We sought the crystal among 9 crystals of space group R-3m whose elastic constant C12 is 144.77 GPa, within 4.00 GPa. The elastic constant C12 was calculated for one candidate at a time with MEAM in LAMMPS.

The following table reports, for each candidate, the volume per atom obtained in earlier calculations.

| candidate | volume per atom (Å³) |
|---|---|
| CrCo3 | 11.206 |
| MgAl7 | 17.300 |
| Ni4Pd | 11.912 |
| Fe4Ni | 11.653 |
| NiCu4 | 11.610 |
| FePd | 13.685 |
| AlNi | 12.848 |
| Ni3Pd4 | 13.359 |
| Mg | 23.181 |

In earlier results for crystals of space group R-3m, crystals whose volume per atom is larger mostly have a lower elastic constant C12. We rely on this trend when selecting candidates.

AlNi was calculated first and gave an elastic constant C12 of 75.18 GPa. To raise the result, the next candidate needed a smaller volume per atom. CrCo3, with 11.206 Å³, gave 163.08 GPa. A linear estimate from the last two results places the target near a volume per atom of 11.548 Å³. The closest remaining candidate is NiCu4 (11.610 Å³), which gave 110.59 GPa. After three runs, no candidate met the search criterion. The values obtained, together with the selection rule, place the volume per atom of the sought crystal between 11.206 Å³ and 11.610 Å³. No remaining untested crystal has a volume per atom in that range. The nearest value, 163.08 GPa, was obtained for CrCo3.